The aim is to find the biaxial strain in the (001) plane that brings the volume per atom of Cu7AgO4 (C2/m) to 13.193 Å³, within 0.006 Å³. We answer this with PBEsol in VASP 6.6.1. The available settings are limited to 0, +1.5, +3 and +4.5 %.

We start at 0 % and obtain 13.139 Å³. So far the result is too low. From physics, stretching a crystal usually gives it more volume. This points to +3 %, and the run gives 13.234 Å³. A linear estimate from the last two runs places the target near +1.7 %. We run the closest available setting, +1.5 %, and obtain 13.197 Å³. This satisfies the tolerance, and the search concludes.